This search covers 14 crystals of space group P4/mmm. The target is an effective electron mass of 0.516 mₑ, with a tolerance of 0.020 mₑ, and I calculate the candidates singly with PBE in CP2K. Earlier calculations already provide the band gap of each candidate. I list these values here.

| candidate | band gap (eV) |
|---|---|
| KLaHf2O6 | 3.416 |
| Hf2TiPb3O9 | 1.645 |
| Ca2TiGeO6 | 1.809 |
| TaInGe2O6 | 0.845 |
| LaAl2BiO6 | 2.700 |
| CsYTi2O6 | 1.457 |
| LiZr2AsO6 | 0.425 |
| Sc2HfPbO6 | 0.821 |
| Tl2SnPbI6 | 0.771 |
| K3Ta2NbO9 | 1.408 |
| Sr2ZrPbO6 | 0.434 |
| NbInPb2O6 | 1.050 |
| Mg4Te2SeS | 0.777 |
| Sr2ScTaO6 | 1.349 |

Earlier results for crystals of space group P4/mmm show that those with a larger band gap mostly have a larger effective electron mass, and I used this to guide my choice. The first candidate is Tl2SnPbI6, with an effective electron mass of 0.136 mₑ. Since the result is too low, I moved to LaAl2BiO6, whose band gap is larger at 2.700 eV. The result is 0.389 mₑ. The value is too low. So the next pick is KLaHf2O6, whose band gap is larger, at 3.416 eV. It gives 0.511 mₑ. This crystal meets the target of 0.516 mₑ, and I stopped the search here.